The biaxial strain in the (0001) plane is sought at which Ba2TaBiO6 (R-3) has a density of 8.263 g/cm³, to within 0.010 g/cm³. The density is calculated with LDA using SIESTA 5.4.2. Runs can be performed at -1, 0, +1 and +2 %, and at no other setting.

A first calculation at +2 % gives 8.088 g/cm³. It is known that stretching a crystal usually lowers its density. As the value was too low, the search moved to +1 %, and the result was 8.179 g/cm³. A straight line through the last two runs reaches the target at about +0.1 %. The nearest available setting is 0 %, which gives 8.263 g/cm³. This is within the tolerance, and the search was stopped after three runs.